Among 12 films that contain chromium, we looked for a maximum atomic spin moment of 2.815 μB, within 0.060 μB. The maximum atomic spin moment was computed with PBEsol in GPAW 26.7.0 for one candidate at a time. We list below the mean nearest-neighbour distance of each candidate. The values come from earlier calculations.

| candidate | crystal structure | film | mean nearest-neighbour distance (Å) |
|---|---|---|---|
| Cr2CN(0001) | P-3m1 | 8.1 Å | 1.8856 |
| CrPtSb2(10-10) | P-3m1 | 7.1 Å | 2.6814 |
| HfTiCrN3(010) | Imm2 | 8.6 Å | 2.0740 |
| CrCo2Si(110) | Heusler | 3.9 Å | 2.3406 |
| Cr3Se4(001) | C2/m | 16.8 Å | 2.4553 |
| NbCrC2(001) | – | 9 Å, Cr at the surface | 2.0428 |
| CrPbO4(010) | Cmmm | 13.4 Å | 1.9500 |
| KCrS2(11-20) | R-3m | 7.2 Å | 2.4986 |
| CrFeB2(010) | Pmc2_1 | 12.2 Å | 1.9297 |
| CrPtBiSb(10-10) | – | 7 Å, Bi at the surface | 2.6989 |
| CrO2(100) | P4_2/mnm | 8.8 Å | 1.8258 |
| HfTaCrN3(010) | Imm2 | 4.4 Å | 2.1036 |

The choice of candidates followed a trend from earlier results for films that contain chromium. In these, the mean nearest-neighbour distance and the maximum atomic spin moment mostly rise together.

HfTiCrN3(010) was calculated first. It gives 2.653 μB. To raise the result, we chose HfTaCrN3(010), whose mean nearest-neighbour distance is larger (2.1036 Å). This gives 2.274 μB. HfTaCrN3(010) does not follow the rule of thumb, since its result lies further from the target. The mean nearest-neighbour distance is not the only factor. To raise the result, we chose CrCo2Si(110), whose mean nearest-neighbour distance is larger (2.3406 Å). This gives 2.174 μB. The result for CrCo2Si(110) moved away from the target, against the rule of thumb. The mean nearest-neighbour distance is not all that counts. To raise the result, we chose KCrS2(11-20), whose mean nearest-neighbour distance is larger (2.4986 Å). This gives 2.802 μB. This is the crystal that was sought.